Exercise: choosing among point defects in crystals that contain bromine by maximum gap near the Fermi level

Find, among 11 point defects in crystals that contain bromine, one with a maximum gap near the Fermi level of 2.246 eV within 0.090 eV. Each candidate is calculated in turn with PBE in the unnamed plane-wave code. Below, distance to the site's neighbours for each candidate, taken from earlier calculations.

```
candidate    crystal structure                             defect  mean distance to neighbours (Å)
Ag3Br2Cl                 P-3m1         Mg-doped, cell of 24 atoms                            2.672
CdBr2                        –  In-doped, sheet, cell of 36 atoms                            2.945
PbBr2                        –                    11.1% Sb, sheet                            2.947
Pb2BrClF2                 P4mm          O-doped, cell of 24 atoms                            2.907
Cs2SnI3Br3                Fmm2          S-doped, cell of 36 atoms                            2.477
SrHgPBr                   Pmm2         Sb-doped, cell of 32 atoms                            2.724
Sc2Br3F3                     –  Te-doped, sheet, cell of 32 atoms                            3.034
KBa2AsBr2                P-6m2         Sr-doped, cell of 24 atoms                            3.380
CsKPtBr3Cl3                R3m         Na-doped, cell of 36 atoms                            3.820
MnBr2                        –                    8.33% Li, sheet                            2.751
Cs2BrCl                   R-3m          S-doped, cell of 28 atoms                            3.633
```

Earlier results for point defects in crystals that contain bromine show distance to the site's neighbours and maximum gap near the Fermi level mostly rising together: a larger distance to the site's neighbours, a larger maximum gap near the Fermi level. The next candidate is chosen accordingly. We start with S-doped Cs2BrCl: 3.404 eV. Too high, so the next pick has a smaller distance to the site's neighbours: PbBr2 with 11.1% Sb, 2.947 Å, giving 2.288 eV. Its value matches 2.246 eV within the tolerance, so this is the crystal looked for.